The following question is considered: which of 10 crystals of three elements has a minimum direct gap of 0.570 eV, within 0.050 eV? The minimum direct gap is obtained with PBEsol in GPAW, one candidate after another.

Earlier calculations provide the mean nearest-neighbour distance for every candidate. These values are collected in the following table.

\begin{tabular}{lrr}
\hline
candidate & structure & mean nearest-neighbour distance (Å) \\
\hline
HfSnS4 & I-4 & 2.40 \\
Pb4TeS3 & Cm & 2.83 \\
AuSbO2 & P3m1 & 2.12 \\
Zn2CdS3 & Cmc2\_1 & 2.35 \\
CaGa2As2 & P2\_1/c & 2.59 \\
NbCu3S4 & P-43m & 2.32 \\
Cs4PCl & P-6m2 & 3.48 \\
LuNiP & half-Heusler & 2.51 \\
LiSbSe2 & P3m1 & 2.64 \\
ScAgSe2 & R3m & 2.59 \\
\hline
\end{tabular}

Among crystals of three elements, earlier results indicate that the minimum direct gap is mostly smaller where the mean nearest-neighbour distance is larger. The candidates are selected with this in mind. The search begins with AuSbO2, and its minimum direct gap is found to be 1.472 eV. A crystal with a larger mean nearest-neighbour distance is needed because the last value is too high. The choice falls on Pb4TeS3 (mean nearest-neighbour distance 2.83 Å), which gives 0.935 eV. To lower the result, a crystal with a larger mean nearest-neighbour distance is required, and Cs4PCl, with 3.48 Å, is selected. It gives 0.549 eV. With this, the crystal that was sought has been found.